# Searching crystals that contain germanium for a target minimum direct gap

Goal of this workflow: among 13 crystals that contain germanium, find one whose minimum direct gap is within 0.2 eV of 4.7 eV. The candidates are calculated one at a time in VASP at the G0W0@PBE level. The structures used here were relaxed beforehand with PBEsol. For every candidate the mean atomic mass is known in advance, as shown here.

```
candidate              mean atomic mass (u)
HfPdGe (half-Heusler)                 119.2
Si7Ge (P-43m)                          33.7
SiGeO4 (I-4)                           27.5
HfGeO4 (I4_1/a)                        52.5
SiGe3 (Pmn2_1)                         61.5
HfTiGe2O6 (Fm-3m)                      46.8
Si2GeSnO8 (Cmm2)                       31.3
GePb2O6 (C2)                           64.8
HgGeSe2 (Pmn2_1)                      107.8
Cs2Ge2I3Br3 (Cm)                      103.1
GePbSeS (R3m)                          97.7
Ti2GeO6 (C222)                         29.4
Ge2TeSe (R-3m)                         88.0
```

For crystals that contain germanium, earlier calculations suggest that as mean atomic mass rises, minimum direct gap tends to fall. The choice of the next candidate follows this trend. The first candidate is Ti2GeO6, and its minimum direct gap comes out at 6.3 eV. We need to come down, so we try HfTiGe2O6, whose mean atomic mass of 46.8 u is higher. The calculation gives 1.9 eV. From the last two results, a linear estimate gives a mean atomic mass of about 35.7 u. Si7Ge, at 33.7 u, is the closest remaining candidate, and the calculation gives 0.8 eV. This did not go as the rule of thumb suggested: Si7Ge took us further from the target, so there is more to it than the mean atomic mass. Since we fell short, the next choice is Si2GeSnO8, with a lower mean atomic mass of 31.3 u. Its result is 4.7 eV. Since the value is within the tolerance, this is the crystal the search was meant to find.